This entry searches 9 crystals of space group C2 that contain germanium for one whose density is 7.164 g/cm³ to within 0.100 g/cm³. Candidates are calculated one after another with PBE, using CP2K. The candidates are listed below together with their known mean atomic mass.

```json
[
  {"candidate": "NbNiSi2Ge2", "mean atomic mass (u)": 58.8},
  {"candidate": "TaWSi2Ge2", "mean atomic mass (u)": 94.4},
  {"candidate": "TiTaSi3Ge", "mean atomic mass (u)": 64.3},
  {"candidate": "Ge2SnO6", "mean atomic mass (u)": 40.0},
  {"candidate": "Ti2Si3Ge", "mean atomic mass (u)": 42.1},
  {"candidate": "Si2GeSnO8", "mean atomic mass (u)": 31.3},
  {"candidate": "HfTiSi3Ge", "mean atomic mass (u)": 63.9},
  {"candidate": "TiTaSi2Ge2", "mean atomic mass (u)": 71.7},
  {"candidate": "TaSi5Ge6", "mean atomic mass (u)": 63.1}
]
```

The choice is guided by earlier results for crystals of space group C2 that contain germanium, in which the mean atomic mass and the density mostly rise together. The search opens with TaWSi2Ge2, for which the result is 10.224 g/cm³. To bring the result down, a crystal with a lower mean atomic mass is needed, and TiTaSi3Ge, with a mean atomic mass of 64.3 u, gives 7.138 g/cm³. With this the result falls inside the tolerance, which identifies the crystal that was looked for.